The biaxial strain in the (100) plane is sought at which Mg2CdO3 (C2/m) has a density of 5.376 g/cm³ within 0.009 g/cm³. Each run is a PBEsol calculation in VASP. The accessible settings are limited to -1.5, -0.75, 0, +0.75 and +1.5 %.

Starting at 0 % gives 5.425 g/cm³. So far the value is too high, and stretching a crystal usually lowers its density. This points to +0.75 %, which gives 5.378 g/cm³. The result is within the tolerance, so the search stops here, after two runs.